Using LDA in GPAW, the minimum optical phonon frequency is calculated for candidates from a set of 9 crystals with the Heusler structure that contain tin, one after another, until one reaches 87.6 cm⁻¹ within 5.0 cm⁻¹.

Before the search, the mean atomic mass of all candidates is known. The values are given below.

```
candidate,mean atomic mass (u)
ScPd2Sn,94
YPt2Sn,149
Li2AgSn,60
TiCo2Sn,71
YAg2Sn,106
Ni2AgSn,86
FeOs2Sn,139
HfPt2Sn,172
HfAu2Sn,173
```

In earlier results for crystals with the Heusler structure that contain tin, those with a higher mean atomic mass mostly had a lower minimum optical phonon frequency. The search relies on this trend when choosing candidates.

The first candidate is FeOs2Sn, whose minimum optical phonon frequency comes out as 134.6 cm⁻¹. The value exceeds the target. The next choice is HfAu2Sn, which has a higher mean atomic mass of 173 u, and the calculation gives 86.2 cm⁻¹. Since this result is within the tolerance of the target value, the search among the candidates is complete.